Our aim was to tune the biaxial strain in the (0001) plane until the band gap of SiGe4SnN8 (R3m) came within 0.01 eV of 1.52 eV. All runs were done in VASP with PBEsol. The runs were limited to -1, -0.5, 0, +0.5 and +1 %, so no other settings were available to us.

At 0 %, the result is 1.50 eV. The value is below the target, but from a single run we do not know in which direction to move. A second run at +0.5 % gives 1.48 eV. A straight line through the last two runs reaches the target at about -0.50 %. The nearest setting we can use is -0.5 %, and it gives 1.52 eV. That lies within the tolerance of the target, so no more runs are needed.